The aim is to find, among 10 crystals that contain indium, one with a band gap of 1.384 eV, to within 0.100 eV. Candidates are calculated one after another with PBE+U, using GPAW. These values rest on structures relaxed earlier with PBEsol. The mean atomic mass of each candidate is already known and is listed below.

\begin{tabular}{lr}
\hline
candidate & mean atomic mass (u) \\
\hline
InCuO2 (P3m1) & 52.59 \\
ScInCu2O4 (C2/m) & 43.86 \\
InCuF4 (R-3m) & 42.39 \\
InCuTeO (Pmm2) & 80.49 \\
InFeH2Se4 (Pm) & 61.07 \\
InFeH2O4 (Amm2) & 29.58 \\
LiInO2 (R-3m) & 38.44 \\
AlInCu2W4O16 (C2) & 52.51 \\
LaV2InO8 (I-4m2) & 40.30 \\
AlInSn2O6 (R3) & 47.52 \\
\hline
\end{tabular}

To choose among the candidates, we use what earlier results show for crystals that contain indium: a higher mean atomic mass mostly comes with a smaller band gap.

We start with InFeH2O4. Its band gap comes out as 2.498 eV.

Above the target. Next is ScInCu2O4, with a mean atomic mass of 43.86 u, which is higher. The calculation gives 1.419 eV.

Since this lies within the tolerance, the search ends with this crystal.